Finding the biaxial strain in the (0001) plane at which La2O3 (P-3m1) reaches a target density

Using PBE+D3(BJ) in SIESTA 5.4.2, I look for the biaxial strain in the (0001) plane at which La2O3 (P-3m1) reaches a density of 6.79 g/cm³, within 0.02 g/cm³. I can run calculations only at the following settings: -3, -1.5, 0, +1.5 and +3 %.

My first run is at 0 %. It gives 6.61 g/cm³. Result so far: too low. It is known that stretching a crystal usually lowers its density, which points to −1.5 %. That run gives 6.70 g/cm³.

Fitting a straight line to the last two runs, I expect the target near −3.0 %. The run at −3 %, the nearest option, gives 6.78 g/cm³. The value is close enough to 6.79 g/cm³, so I end the search after three runs.